A search through crystals that contain arsenic for a specific longitudinal speed of sound

We have 16 crystals that contain arsenic and want the one whose longitudinal speed of sound is 6.774 km/s, give or take 0.090 km/s. Each candidate is calculated separately with PET-OMat-S in UPET. For each candidate the mean atomic mass is already available:

| candidate | structure | mean atomic mass (u) |
|---|---|---|
| Ga3As2P | P3m1 | 65.00 |
| Al3SbAs2 | I-4m2 | 58.76 |
| In4Sb2AsP | Pmm2 | 101.09 |
| Al3GaSbAs2P | Cm | 56.66 |
| AlIn3BiAs3 | Amm2 | 100.65 |
| NaAs | P4/mmm | 48.96 |
| Ga2AsP | P3m1 | 61.34 |
| Al7As3P4 | R3m | 38.40 |
| Sr2CaMgCu4As4 | C2/m | 66.12 |
| Au2As3 | C2/m | 123.74 |
| AlGaIn8As8P2 | Pm | 83.83 |
| AlTlAsP | Pmm2 | 84.31 |
| Ga4BiSbAs2 | Pmm2 | 94.93 |
| Al3Ga3SbAs5 | P3m1 | 65.54 |
| Ga2In2BiAs3 | P3m1 | 100.35 |
| Al2InB3As6 | Cm | 54.23 |

Among crystals that contain arsenic, a higher mean atomic mass has mostly gone together with a lower longitudinal speed of sound in earlier results, and we can use that to pick candidates.

Starting with Al2InB3As6, the result is 5.551 km/s.

That is too low, so the next candidate should have a lower mean atomic mass: Al7As3P4, with 38.40 u. It gives 6.759 km/s.

The answer is Al7As3P4, with 6.759 km/s, found after two runs.